**A crystal with a chosen effective hole mass among crystals that contain magnesium**

Which of 10 crystals that contain magnesium has an effective hole mass of 1.94 mₑ, within 0.06 mₑ? The effective hole mass is calculated for one candidate at a time with r2SCAN+D3(BJ) in VASP. A relaxation with PBEsol preceded these calculations and fixed the structures.

Known from earlier work, the minimum direct gap of each candidate is shown below.

| candidate | minimum direct gap (eV) |
|---|---|
| Mg3Te2S (P-3m1) | 1.89 |
| MgZnSe2 (R3m) | 2.26 |
| MgZnCd2S4 (P3m1) | 2.16 |
| Mg2GeSnO6 (R3) | 4.04 |
| MgZn2SeS2 (I-4m2) | 2.62 |
| Mg2SiGeO6 (R3) | 5.61 |
| Mg4PNCl2 (I-4m2) | 2.44 |
| Mg6ZnS7 (R-3m) | 2.84 |
| MgCd2SeS2 (I-4m2) | 1.93 |
| MgCd5Se4S2 (P3m1) | 1.35 |

Among crystals that contain magnesium, a larger minimum direct gap has mostly gone with a larger effective hole mass in earlier results, and the search uses this.

We begin with MgCd5Se4S2. Its effective hole mass comes out as 0.41 mₑ.

Too low. The next candidate should have a larger minimum direct gap, so we take Mg2GeSnO6 (4.04 eV). Its result is 1.91 mₑ.

The search stops here, since this crystal meets the requirement. It took two runs.